For Al2AsP (P3m1), the question is which share of P replaced by N yields a lattice parameter a of 3.8387 Å, within 0.0200 Å. The answer is sought through PBE calculations performed with VASP 6.6.1. Results can be obtained at 0, 33.3, 66.7 and 100 %. Intermediate or additional settings are not available.

The first run, at 0 %, gives 3.9636 Å. An extreme setting was used for the first run, and the resulting value exceeded the target. The remaining settings all lie on one side of it. Of these, 33.3 % came next and gave 3.8255 Å. This meets the target within the tolerance. The search concludes after two runs. By interpolation, a value of precisely 3.8387 Å corresponds to roughly 30.1 %.